Among 11 crystals that contain gallium, one was sought with a formation energy of -1.444 eV/atom, within 0.080 eV/atom. The PBE calculations, run in SIESTA 5.4.2, took one candidate at a time.

The volume per atom of the candidates had been calculated before, and the values appear in the table below.

| candidate | structure | volume per atom (Å³) |
|---|---|---|
| Ga4Sb3P | P-43m | 28.020 |
| CaAl2Ga2 | C2/m | 21.075 |
| AlGaHg2O4 | P-3m1 | 13.027 |
| Ga2SbAs | P3m1 | 27.409 |
| Zn3GaInO6 | R3m | 12.366 |
| LiGaSeS | I2_12_12_1 | 22.347 |
| ScGaO3 | Pnma | 10.483 |
| GaAlAs2 | P-4m2 | 23.951 |
| Na6ZnGa2 | C2/m | 27.005 |
| AlGa3O6 | Cm | 10.784 |
| GaIn7 | Cmmm | 26.860 |

For crystals that contain gallium, earlier results suggested that a larger volume per atom usually meant a higher formation energy, so the search followed that lead.

1. The calculation for GaAlAs2, the first candidate, gave -0.437 eV/atom.
2. That was too high, so the next candidate had a smaller volume per atom: Zn3GaInO6, with 12.366 Å³. It gave -1.406 eV/atom.

The calculation for Zn3GaInO6 gave -1.406 eV/atom, within the tolerance, so the search ended there after two runs.